### Determining the biaxial strain in the (001) plane needed for a given density of W3Mo2 (C2/m)

Here the aim is to adjust the biaxial strain in the (001) plane until the density of W3Mo2 (C2/m) comes within 0.030 g/cm³ of 15.486 g/cm³. Each run is a calculation with PBEsol in SIESTA 5.4.2. The available settings are limited to -1.6, -0.8, 0, +0.8 and +1.6 %, and the answer must be sought among these.

The first run, at -1.6 %, gives 16.117 g/cm³. Our result is too high, and we use what is known to decide the next step. As stretching a crystal usually lowers its density, the appropriate setting is 0 %. With it we obtain 15.805 g/cm³. The last two runs define a straight line, which crosses the target at approximately +1.64 %. At the nearest available setting, +1.6 %, we obtain 15.505 g/cm³. This lies within the tolerance, and we stop the search at this point.